The aim is to find, among 10 crystals that contain selenium, one with a density of 6.8 g/cm³ to within 0.2 g/cm³. Each candidate was calculated in turn with PBE in VASP. For all candidates the mean atomic mass is already available:

| candidate | structure | mean atomic mass (u) |
|---|---|---|
| Pt2SeS | P6/mmm | 125.3 |
| SbSe5 | P4mm | 86.1 |
| Ru3Se | Cu3Au type | 95.5 |
| Cd4Se3 | P3m1 | 98.1 |
| TiPdSe4 | P6/mmm | 78.4 |
| MgCd3Se4 | Cmm2 | 84.7 |
| PbSe2I2 | I4/mmm | 123.8 |
| Mg3CdSe4 | P-4m2 | 62.7 |
| Pt2SnSe3 | P-4m2 | 124.3 |
| In4PtSe | Cmmm | 122.2 |

For crystals that contain selenium, earlier results show that a higher mean atomic mass mostly goes with a higher density. The choice of candidate follows this.

First up is Ru3Se: its density comes out at 11.0 g/cm³. That is too high, so next is a crystal with a lower mean atomic mass: Mg3CdSe4, at 62.7 u. It gives 3.8 g/cm³. A linear estimate from the last two points suggests a mean atomic mass near 76.4 u. The closest remaining candidate is TiPdSe4, at 78.4 u, giving 6.6 g/cm³. This meets the target of 6.8 g/cm³, so it is the crystal in question.